**Picking one of the point defects in crystals that contain sulfur by its maximum gap near the Fermi level**

Here is our question. Which of 15 point defects in crystals that contain sulfur has a maximum gap near the Fermi level of 1.772 eV, within 0.070 eV? We calculate the maximum gap near the Fermi level for one candidate at a time, using r2SCAN in GPAW. Here is a table of the distance to the site's neighbours for all candidates. The values come from earlier calculations.

| candidate | crystal structure | defect | mean distance to neighbours (Å) |
|---|---|---|---|
| Zn3Se2S | P3m1 | As-doped, cell of 24 atoms | 2.3982 |
| CuInS2 | P-4m2 | Br-doped, cell of 32 atoms | 2.8174 |
| ZrSn2S6 | – | 16.7% P, sheet | 2.6547 |
| Cu2ZnSnS4 | I-4 | 25% Cl | 2.6251 |
| ZnS | zinc blende | 12.5% P | 2.3006 |
| BaS | rock salt | 25% La | 3.1393 |
| ZnAl2S4 | I-4 | 25% Ge | 2.4009 |
| WSeS | – | 8.33% Bi, sheet | 2.8696 |
| ZrHfS4 | – | 16.7% Ta, sheet | 2.4722 |
| Zn5CdS6 | P3m1 | P-doped, cell of 36 atoms | 2.3515 |
| Zn2GaCuS4 | I-42m | 25% Br | 2.6645 |
| Li3NbS4 | P-43m | As-doped, cell of 32 atoms | 2.7048 |
| Pb3TeS2 | P-3m1 | As-doped, cell of 24 atoms | 3.0247 |
| ZrSn3S8 | R-3m | P-doped, cell of 24 atoms | 2.5676 |
| LiHS | Pmc2_1 | Sb-doped, cell of 24 atoms | 1.6998 |

Earlier work on point defects in crystals that contain sulfur gives us a hint. If the distance to the site's neighbours is larger, the maximum gap near the Fermi level is mostly smaller. We follow this hint when choosing.

First we calculate Zn2GaCuS4 with 25% Br. The result is 0.594 eV. The target is higher than this. We move to a crystal with a smaller distance to the site's neighbours. That is ZnS with 12.5% P, at 2.3006 Å. The result is 2.340 eV. A straight line through the last two results puts the target at a distance to the site's neighbours of about 2.4190 Å. Of the remaining candidates, ZnAl2S4 with 25% Ge comes nearest (2.4009 Å), and it gives 1.748 eV. So this crystal matches the target of 1.772 eV. We can stop the search now.